## Screening crystals of space group P-3m1 by their volume per atom

The task is to pick, from 17 crystals of space group P-3m1, one with a volume per atom of 14.92 Å³, allowing 0.80 Å³ either way. The volume per atom of each candidate is calculated with PBEsol in VASP, one at a time. Here are the candidates with their mean atomic mass, which is known in advance.

\begin{tabular}{lr}
\hline
candidate & mean atomic mass (u) \\
\hline
Be2PbO3 & 45.5 \\
MgAl2C2 & 20.5 \\
Al & 27.0 \\
KBr & 59.5 \\
Mg2H2O3 & 14.1 \\
Mn & 54.9 \\
MgPt2O3 & 77.1 \\
BeGe2O3 & 33.7 \\
Au2SnO3 & 93.4 \\
MoS2 & 53.4 \\
Si2Ge & 42.9 \\
LiPb2N3 & 77.2 \\
Ge2Sb2Te5 & 114.1 \\
RbH3O2 & 20.1 \\
TiTaTe4 & 123.2 \\
LiTi2P3 & 32.6 \\
CaCu2S2 & 46.3 \\
\hline
\end{tabular}

For crystals of space group P-3m1, earlier results show that the mean atomic mass and the volume per atom mostly rise together, so that a higher mean atomic mass goes with a larger volume per atom. We used this trend to pick the next candidate. We start with MgPt2O3. Its volume per atom is 10.92 Å³. That is too low. The next candidate should have a higher mean atomic mass, so we choose Au2SnO3, with 93.4 u, and obtain 15.03 Å³. That matches the target of 14.92 Å³, and so this crystal is the one sought. The search took two runs in total.